Crystals of space group P4_2/mnm selected by their volume per atom

Using MACE-MPA-0 in MACE, we calculate the volume per atom of 11 crystals of space group P4_2/mnm one at a time until one reaches 29.4 Å³, within 0.6 Å³. Each candidate's mean atomic mass, known beforehand, appears in the table below.

```
candidate	mean atomic mass (u)
Cs3PtO2	104.3
HfO2	70.2
CoSb2O6	44.3
ZnF2	34.5
SiO2	20.0
MoO2	42.6
K3PtO2	57.4
Rb3PtO2	80.6
MgCu4P2	48.6
BeSe	44.0
Na3PtO2	49.3
```

Among crystals of space group P4_2/mnm, a higher mean atomic mass has mostly gone together with a larger volume per atom in earlier results, and the search makes use of this.

1. The search starts with CoSb2O6, whose volume per atom is found to be 11.7 Å³.
2. This is too low, so a crystal with a higher mean atomic mass is chosen next: Rb3PtO2, with a mean atomic mass of 80.6 u. It gives 25.9 Å³.
3. As the value is too low, the next candidate should have a higher mean atomic mass. For Cs3PtO2, with 104.3 u, the calculation gives 29.2 Å³.

Since this result falls within the tolerance, this is the crystal that was sought, found after three runs.